Exercise: at which strain along the line at right angles to a shortest lattice vector under uniaxial stress does the minimum direct gap of MoTe2 (single layer) reach 1.761 eV, within 0.006 eV? We answer this with calculations using HSE06@PBE in GPAW 26.7.0. All structures were first relaxed. This was done with PBEsol. Only the following settings can be computed: -1.6, -0.8, 0, +0.8 and +1.6 %.

Start with 0 %. The calculation returns 1.749 eV. This is too low. One run does not show which way to go. So a second run is made at +0.8 %. It gives 1.715 eV. The last step went the wrong way. So the next run is at -0.8 %, on the other side. It gives 1.781 eV. The answer is that no available setting works. The target 1.761 eV lies between the results of the neighbours -0.8 % and 0 %, and both are outside the tolerance. The closest is 0 %, giving 1.749 eV. A straight line through the two results reaches the target near -0.30 %.

For reference, the runs are listed below in the order in which they were made.

| strain (%) | minimum direct gap (eV) |
|---|---|
| 0 | 1.749 |
| 0.8 | 1.715 |
| -0.8 | 1.781 |